Our task is to find the strain along [100] under uniaxial stress for which the uniaxial stress of Ta3Si4Ge2 (C2) comes to 3.0 GPa, allowing a deviation of 0.6 GPa. The calculations are done with PBE in VASP. Only a fixed set of settings is available for the runs, namely -2, -1, +1 and +2 %.

We begin at -2 % and obtain -6.6 GPa.

The result so far is too low. Since more stretching needs more tensile stress, the next setting should lie on the side that corrects this, so we ran -1 %, which gave -3.2 GPa.

A linear estimate from the last two runs puts the target at roughly +0.8 %. The nearest setting available is +1 %, and the run there yields 2.9 GPa.

This meets the target within the tolerance, and the search stops here. All together, three runs were made.

For reference, all of these runs are collected in the following table, in the order they were carried out.

| strain (%) | uniaxial stress (GPa) |
|---|---|
| -2 | -6.6 |
| -1 | -3.2 |
| 1 | 2.9 |